For Al3BN4 (P3m1), the pressure is varied until the lattice parameter c comes to 9.581 Å, within 0.005 Å. The calculations use LDA in VASP 6.6.1. Runs are possible at 0, 2, 4 and 6 GPa only.

Run 1, at 4 GPa: 9.566 Å. The search moves to 0 GPa, because the value is too low and pressure usually shortens the lattice parameters. At 0 GPa the result is 9.614 Å. A linear estimate from the last two runs puts the target near 2.8 GPa. The next run is at 2 GPa, the closest setting available, and gives 9.590 Å. The search ends without a match. Interpolating linearly between 2 GPa and 4 GPa puts 9.581 Å near 2.8 GPa, but no available setting lies there. 2 GPa comes closest, at 9.590 Å.

For reference, the runs described so far, in the order they were made:

```
pressure (GPa)  c (Å)
4               9.566
0               9.614
2               9.590
```